For ZrHf2CN (R3m), I'm looking for the biaxial strain in the (0001) plane that gives a volume per atom of 14.492 Å³ ± 0.020 Å³, using PET-MAD-S 1.6 in UPET. Calculations were possible at -1.5, -1, -0.5 and 0 %, and at no other settings.

The first calculation, at 0 %, gives 14.729 Å³. The value so far is too high. Since stretching a crystal usually gives it more volume, the next run goes to −0.5 %, which gives 14.606 Å³. The last two runs, joined by a straight line, hit the target at roughly −0.96 %. −1 % is the nearest setting I can use, and it gives 14.491 Å³. Good enough. The search ends here, after three runs in total.